### Screening crystals of space group R3 for a target minimum direct gap

This search covers 15 crystals of space group R3. The target minimum direct gap is 4.77 eV, within 0.20 eV. Candidates are calculated one after the other with LAK in VASP. The structures used here come from a relaxation with PBEsol. That step came first.

The mean atomic mass is already known for each candidate:

```
candidate,mean atomic mass (u)
Cd2GeSnO6,51.22
Li7SbO6,19.02
AlGa2InO6,37.72
AlGaO3,28.94
Li7BiO6,25.25
Al3InO6,29.18
Cd2GePbO6,60.06
ScGa2InO6,39.52
Li7VO6,13.97
KLiBi2O6,56.00
Y3Sc2In3O12,44.65
Na2HfMoO6,41.64
NaTi2BiO6,42.37
Li7TaO6,23.25
ScAl3O6,22.19
```

Among crystals of space group R3, a higher mean atomic mass mostly goes with a smaller minimum direct gap, according to earlier results. We use this to choose the next candidate.

First candidate: Y3Sc2In3O12. Its minimum direct gap comes out at 3.99 eV. The result is too low. Next is a crystal with a lower mean atomic mass: AlGa2InO6, with 37.72 u. It gives 3.90 eV. This step went away from the target, although the rule of thumb said otherwise. So the mean atomic mass does not explain everything. AlGa2InO6 is set aside, and the search continues. We're below the target, so we pick AlGaO3, whose mean atomic mass of 28.94 u is lower. That gives 5.09 eV. A straight line through the last two results puts the target at a mean atomic mass of about 31.30 u. Closest among those left is Al3InO6 (29.18 u), which gives 4.85 eV. This crystal is the one sought. The search ends.